Here is a search problem. For TiMnP2 (P-3m1), at which share of Ti replaced by Nb does the net spin moment per atom come to 0.612 μB within 0.005 μB? The runs use PBE in VASP 6.6.1. Only the settings 0, 33.3, 66.7 and 100 % are open to us, so we work with these.

Our first try is at 100 %, and it comes out at 0.492 μB. We began at one end of the range and got a value below the target. The search can only continue in one direction now. Trying 66.7 % gives 0.536 μB. The last two runs define a straight line that meets the target at around 9 %. At 0 %, the closest setting, we get 0.621 μB. The target lies between the results at 0 % and 66.7 %, so we try 33.3 %, which lies between them. It gives 0.609 μB. That is within the tolerance of the target, so no further runs are needed. To hit 0.612 μB exactly, interpolation between the runs suggests a setting of about 25.0 %.

To keep track of the steps, the following table gives each run in turn, starting with the first.

| share replaced (%) | net moment per atom (μB) |
|---|---|
| 100 | 0.492 |
| 66.7 | 0.536 |
| 0 | 0.621 |
| 33.3 | 0.609 |